Search among crystals of two elements for a set longitudinal speed of sound

We search 11 crystals of two elements for a longitudinal speed of sound of 7.5 km/s, allowing 0.3 km/s. The longitudinal speed of sound of each candidate is computed separately with PBEsol in VASP.

Earlier calculations give the mean nearest-neighbour distance of each candidate:

| candidate | mean nearest-neighbour distance (Å) |
|---|---|
| Pt3Sn (Cu3Au type) | 2.8325 |
| NiSi (P4/mmm) | 2.4522 |
| VAl (Cmmm) | 2.6298 |
| MgCd (R-3m) | 3.0152 |
| SiC3 (Imm2) | 1.6240 |
| Ti2N (rutile) | 2.0589 |
| Si3Ge (R-3m) | 2.3704 |
| Rb2Te (antifluorite) | 3.6539 |
| HfIr2 (cubic Laves) | 2.7368 |
| AlB2 (P6/mmm) | 1.9475 |
| YIn3 (Cu3Au type) | 3.2296 |

In earlier results for crystals of two elements, the mean nearest-neighbour distance and the longitudinal speed of sound mostly moved in opposite directions, with a larger mean nearest-neighbour distance matching a lower longitudinal speed of sound. This informs which candidate comes next.

1. The first result, for Ti2N, is 8.8 km/s.
2. Since the value is above the target, we turn to Si3Ge, with a larger mean nearest-neighbour distance of 2.3704 Å. It returns 7.3 km/s.

This crystal falls within the tolerance and is therefore the match. The search took two runs.